A search was made for the biaxial strain in the (001) plane that brought the volume per atom of Ba2TiSnO6 (P4/mmm) to 13.38 Å³, within 0.02 Å³, using calculations with rigid-ion Morse in LAMMPS 22 Jul 2025. The calculations were restricted to -1.6, -0.8, 0, +0.8 and +1.6 %, and no other settings were available.

The search began at +0.8 %, where the result was 13.53 Å³. The current value was too high, and because stretching a crystal usually gives it more volume, the search turned to the side this implied. At 0 % the result was 13.42 Å³.

Continuing in the same direction, the next calculation was carried out at -1.6 % and gave 13.19 Å³. Since the target fell between the values at -1.6 % and 0 %, an intermediate setting, -0.8 %, was chosen next. The result was 13.30 Å³. Between the neighbouring settings -0.8 % and 0 % the value passed the target of 13.38 Å³, yet both results remained outside the tolerance. Setting 0 % gave the closest value, 13.42 Å³, and a straight line through the two results reached the target near -0.27 %.